For GeBr4 (P-43m), the biaxial strain in the (001) plane is varied until the band gap comes within 0.01 eV of 1.89 eV, with each setting calculated in VASP at the rev-vdW-DF2 level. Runs are restricted to the settings 0, +1.5, +3 and +4.5 %.

The initial setting is +4.5 %, for which the calculation gives 2.06 eV.

The first run was made at the extreme setting of the range, and the value obtained there was too high. Only settings on one side remain, so +3 % is run next. It gives 2.01 eV.

The last two runs are joined by a straight line, which meets the target at roughly -0.6 %. A run at 0 %, the nearest available setting, yields 1.89 eV.

This result is accepted as within the tolerance, and the search is concluded.

The table below lists each run described above, in the order of execution.

```
strain (%)	band gap (eV)
4.5	2.06
3	2.01
0	1.89
```